**Finding the shear strain between [110] and [001] that gives CaO (rock salt) a chosen band gap**

I looked for the shear strain between [110] and [001] at which the band gap of CaO (rock salt) reaches 3.58 eV, within 0.01 eV, by calculating it with optB86b-vdW in VASP 6.6.1. Only 0, +1.5, +3 and +4.5 % can be used as settings.

The first run, at 0 %, gives 3.63 eV. First run: an extreme setting, and the value is too high. There is nothing further out in that direction, so the search moves the other way. +3 % gives 3.58 eV. With 3.58 eV at +3 %, the target is met after two runs.